Task: find the pressure at which the mean nearest-neighbour distance of TiPbS3 (cubic perovskite) reaches 2.563 Å, within 0.003 Å. Calculations use PET-OMat-S in UPET 0.3.1. Runs can only be made at the following settings: 0, 1.5, 3 and 6 GPa.

The initial calculation is made at 0 GPa and returns 2.584 Å.
The result so far is too high, and pressure usually brings the atoms closer together. On that basis the search continues with 1.5 GPa, which returns 2.569 Å.
Correct direction, insufficient step. Continuing to 6 GPa gives 2.528 Å.
The target lies between the results at 1.5 GPa and 6 GPa. The next run, at 3 GPa, gives 2.554 Å.
Between 1.5 GPa and 3 GPa there is no further setting to try, and the target of 2.563 Å sits between their results without either being close enough. The nearest value is 2.569 Å, from 1.5 GPa. Interpolation between the two points puts the target at about 2.1 GPa.